# Screening of films with (110) faces for a given electron affinity

Calculations with HSE06 in VASP are used to find which of 13 films with (110) faces has an electron affinity of 1.738 eV to within 0.090 eV, treating one candidate at a time. The underlying structures are those obtained from an earlier relaxation with PBE.

For each candidate, the band gap has already been calculated. The values are as follows.

| candidate | crystal structure | film | band gap (eV) |
|---|---|---|---|
| Li2S(110) | antifluorite | 6.1 Å | 4.149 |
| SiS2(110) | I-42d | 11.4 Å | 3.521 |
| ZnTe(110) | zinc blende | 8.7 Å | 2.623 |
| Sn4PbTe5(110) | I4/mmm | 6.4 Å | 1.101 |
| GaP(110) | zinc blende | 11.7 Å | 1.881 |
| Ga2BiSb(110) | I-42d | 6.7 Å | 0.384 |
| HgTe(110) | zinc blende | 11.8 Å | 0.902 |
| CaSe(110) | rock salt | 4.2 Å | 3.322 |
| BeSiN2(110) | I-42d | 7.2 Å | 3.611 |
| K6BrCl5(110) | P2/m | 7.9 Å | 4.524 |
| BeS(110) | zinc blende | 8.6 Å | 3.695 |
| HfC(110) | zinc blende | 3.6 Å | 1.292 |
| MgZnO2(110) | P4/mmm | 8.6 Å | 2.788 |

Among films with (110) faces, earlier results indicate that a larger band gap mostly goes with a smaller electron affinity. The search uses this as a guide.

The search starts with SiS2(110), for which the calculation gives 3.992 eV.

Since the value exceeds the target, the next candidate should have a larger band gap. The calculation for K6BrCl5(110), whose band gap is 4.524 eV, gives 1.737 eV.

This satisfies the tolerance, so the crystal is the one sought. The search required two runs in total.